## Selecting among crystals that contain arsenic by effective hole mass

We screened 14 crystals that contain arsenic for an effective hole mass of 0.08 mₑ, within 0.01 mₑ, by calculating one candidate at a time with PBE in PySCF 2.15.1. Prior to these calculations, the structures were relaxed with PBEsol. Earlier calculations had provided the band gap for every candidate, as summarised in the following table.

```
candidate     structure  band gap (eV)
Al8As7P            Pmm2           1.55
Li3As             Fm-3m           1.19
Al6SbAs5           P31m           1.39
AlIn2As3           C222           0.40
AlGaIn2As2P2       Pmm2           0.68
Al3SbAsP           P3m1           0.56
Al6SbAs2P3           C2           1.01
Al3SbAs2         Cmc2_1           1.47
Al6As5P            P3m1           1.52
Al6Sb5As           P31m           0.94
Al2AsP             P3m1           1.78
Al3As2P              Cc           1.58
Al4AsP3            Amm2           1.40
Al4As3P           P-43m           1.50
```

For crystals that contain arsenic, earlier results indicated that the effective hole mass was mostly larger when the band gap was larger. The choice of candidates followed this trend. The search started with Al6As5P and obtained 0.27 mₑ. The value lay above the target, and the search moved to a smaller band gap. The candidate Al3SbAsP, with a band gap of 0.56 eV, gave 0.25 mₑ. This result was too high, so a crystal with a smaller band gap was taken next: AlIn2As3, with 0.40 eV, gave 0.08 mₑ. The result met the target of 0.08 mₑ within the tolerance, and this crystal was taken as the one sought.